Which biaxial strain in the (001) plane gives LaGdPd4 (F-43m) the strain normal to the plane we want?

For LaGdPd4 (F-43m), the aim is a strain normal to the plane of 1.429 %, within 0.300 %. The question is what biaxial strain in the (001) plane gets there, and PBEsol calculations in VASP answer it. Here the choice is restricted: a run can be set up at -2, -1, +1 and +2 %, but nowhere else.

A first calculation is made at −2 %. It returns 2.636 %. The result so far is too high, and physics points the way: a crystal that is stretched in a plane usually gets thinner across it. Moving accordingly to −1 % gives 1.314 %. With that, the target of 1.429 % is met within the tolerance after two runs. Strictly, interpolation between the runs suggests 1.429 % is hit at about −1.09 %.